At which biaxial strain in the (0001) plane does the strain normal to the plane of NbSi5C6 (P3m1) come to 0.4 %, within 0.1 %? Calculations with r2SCAN in the unnamed code are used to answer this. The available settings were limited to -1.6, -0.8, +0.8 and +1.6 %.

A first run is made at -0.8 % and gives 0.2 %.

The value so far is too low. Since a crystal that is stretched in a plane usually gets thinner across it, the next setting is -1.6 %, which gives 0.5 %. With this value inside the tolerance, the search stops after two runs.